For CuO (P4_2/mmc), we search for the share of O replaced by N that gives a lattice parameter c of 5.1511 Å within 0.0020 Å, calculating each setting with PBE in VASP 6.6.1. Keep in mind that calculations are available only at 0, 6.25, 12.5 and 25 %, so the answer has to be one of these settings.

The first run, at 25 %, gives 5.1178 Å. A value that is too low at an extreme setting leaves only one direction open. Accordingly, 6.25 % was examined next, and it gave 5.1510 Å. This meets the target of 5.1511 Å within the tolerance, so no further runs are needed.